Search over biaxial strain in the (111) plane for NbCr2 (cubic Laves): the volume per atom should come to 13.42 Å³ within 0.02 Å³. Calculations: PBEsol, SIESTA 5.4.2. Only the settings -2, -1, 0, +1 and +2 % are open for runs.

First run at 0 %: 13.54 Å³. The value so far is too high. Since stretching a crystal usually gives it more volume, the next setting is -2 %, which gives 13.30 Å³. A straight line through the last two runs reaches the target at about -1.0 %. Nearest available setting: -1 %, giving 13.42 Å³. This is within the tolerance, so the search ends.